Here the question is which of 10 crystals of space group P3m1 that contain sulfur reaches a formation energy of -1.23 eV/atom, give or take 0.04 eV/atom. The formation energy is computed for one candidate at a time, with rev-vdW-DF2 in Quantum ESPRESSO. We already have the mean atomic mass for each crystal, as follows.

| candidate | mean atomic mass (u) |
|---|---|
| Sc2Ge2SeS4 | 49.2 |
| Ti3WSe7S | 76.0 |
| ZrWSe2S2 | 82.9 |
| Re4Te2SeS5 | 103.3 |
| Ti4TeSe4S3 | 60.9 |
| Pt2Sn2Se7S | 101.0 |
| Sn2TeSe2S | 92.5 |
| In4Se3S | 91.0 |
| ZnPbS2 | 84.2 |
| Mo2TeSe2S | 84.9 |

Among crystals of space group P3m1 that contain sulfur, a higher mean atomic mass has mostly gone with a higher formation energy in earlier results. This guides which candidate to try next.

The first candidate is In4Se3S, and its formation energy comes out as -0.51 eV/atom.

This is too high, so we move to a crystal with a lower mean atomic mass: Ti4TeSe4S3, with 60.9 u. It gives -1.11 eV/atom.

We next take Sc2Ge2SeS4, whose mean atomic mass of 49.2 u is closest to the linear estimate of 54.9 u from the last two results. It gives -1.21 eV/atom.

With this result inside the tolerance, the search stops here, after three runs.